# Selection of a crystal from crystals of three elements by its maximum atomic spin moment

Target: a maximum atomic spin moment of 3.50 μB, within 0.20 μB. Candidates: 10 crystals of three elements. Each is calculated in turn with PBE in VASP. The following table gives the mean nearest-neighbour distance of the candidates. These values come from earlier calculations.

```
candidate         structure  mean nearest-neighbour distance (Å)
TiNbN2                P-6m2                                 2.19
Fe3Ni3Si2              Pmmm                                 2.46
CaNi4O8                R-3m                                 1.95
MnPtSe2               P-3m1                                 2.66
GdMn2Sb2              P-3m1                                 2.81
Mn3CoNi4               Cmmm                                 2.51
CaFeO2                 Pmmm                                 2.27
Mn2Fe3Ni7              Pmmm                                 2.50
Mn2HgTe3               Imm2                                 2.76
RbEuCl3    cubic perovskite                                 3.05
```

Guide for the search: earlier results for crystals of three elements. In these, the maximum atomic spin moment is mostly larger where the mean nearest-neighbour distance is larger. The search starts with CaNi4O8. The calculated maximum atomic spin moment is 1.34 μB. The result falls short. The search moves to a larger mean nearest-neighbour distance. The candidate is CaFeO2, at 2.27 Å. The result is 3.47 μB. This is the crystal looked for. The search concludes.